Lattice parameter a of Ga2S3 (R-3m) and the pressure required for a given value

This entry determines, by calculations with r2SCAN+D3(BJ) in the unnamed code, the pressure that brings the lattice parameter a of Ga2S3 (R-3m) to 3.464 Å within 0.003 Å. Runs can be performed only at 0, 1.5, 3, 4.5 and 6 GPa.

At 0 GPa, the starting point, the result is 3.523 Å.

The search has so far produced a value that is too high. Because pressure usually shortens the lattice parameters, it proceeds to 3 GPa, where the result is 3.491 Å.

The straight line through the two most recent results meets the target at about 5.5 GPa. The nearest possible setting is 6 GPa, and it gives 3.464 Å.

This falls within the tolerance of the target, so the search ends.